This section describes a search over 13 crystals that contain hafnium. The target is a minimum direct gap of 1.85 eV, with a tolerance of 0.06 eV, and each minimum direct gap is computed with GLLB-SC in GPAW, one candidate at a time. Structural relaxation was done beforehand with r2SCAN+D3(BJ).

Each candidate's mean atomic mass is already available and is shown in the table.

```
candidate,structure,mean atomic mass (u)
ZrHf4S10,C2/m,75
HfSn2SeS5,Cm,73
HfSn2S6,P-3m1,68
Hf3Se2S4,P-1,91
HfSn4Se10,P-3m1,96
Hf2Se3S,P-3m1,104
Hf2Se3S,Pm,104
ZrHf4Se10,C2/m,106
HfSeS,P2/m,97
HfS2,CdI2 type,81
ZrHf2SeS5,P3m1,76
HfPtSe2S2,P3m1,99
Hf2TiSe3S3,Cm,82
```

In crystals that contain hafnium, as earlier results show, the minimum direct gap mostly decreases as the mean atomic mass becomes higher. This served as our guide in the search.

We start with HfSn2S6, which gives 2.75 eV. Too high, so we move to a higher mean atomic mass. The candidate HfSn4Se10 has 96 u and gives 1.56 eV. A straight-line estimate through the latest two results gives a mean atomic mass of about 89 u. Of the candidates not yet calculated, Hf3Se2S4 lies nearest, at 91 u, and yields 2.25 eV. The search is stopped at this point. Taken together, the results and the search rule place the mean atomic mass of the wanted crystal between 91 u and 96 u, with 1.85 eV as the aim. No untried candidate has a mean atomic mass inside that interval. The nearest value we obtained was 1.56 eV, for HfSn4Se10.